This example searches 13 crystals that contain aluminium for a minimum direct gap of 0.6 eV, within 0.1 eV. Using VASP 6.6.1 with r2SCAN+rVV10, we calculate the candidates one by one. Each candidate's mean atomic mass is known in advance. The values are as follows.

| candidate | mean atomic mass (u) |
|---|---|
| AlGa2As3 (P3m1) | 65.2 |
| YAl4GaN6 (P3m1) | 29.2 |
| AlGaAg2S4 (I-4) | 55.1 |
| AlGa2P3 (P3m1) | 43.2 |
| AlGa2Sb3 (P3m1) | 88.6 |
| ScAlN2 (R-3m) | 25.0 |
| Al2SbAs (R3m) | 62.7 |
| AlClO (Pmmn) | 26.1 |
| BaLaAlO4 (I4mm) | 52.5 |
| Al2TeSe (P3m1) | 65.1 |
| AlIn3As4 (P3m1) | 83.9 |
| Al6AsN5 (R32) | 25.6 |
| Al4GaInN6 (P3m1) | 31.4 |

For crystals that contain aluminium, a higher mean atomic mass has mostly gone together with a smaller minimum direct gap in earlier results. We use this to decide which candidate to try.

Our first choice is YAl4GaN6, and its minimum direct gap turns out to be 3.0 eV. Too high. Al2SbAs, with a higher mean atomic mass of 62.7 u, comes next. It yields 0.9 eV. A straight line through the last two results puts the target at a mean atomic mass of about 67.5 u. Of the remaining candidates, AlGa2As3 comes nearest, with 65.2 u, and gives 1.3 eV. The result for AlGa2As3 moved away from the target, against the rule of thumb. So the mean atomic mass is not all that counts. The search continues. To bring the value down to the target, we chose a crystal with a higher mean atomic mass, namely AlIn3As4 at 83.9 u. The result is 0.6 eV. That is close enough to 0.6 eV, and the search ends with this crystal.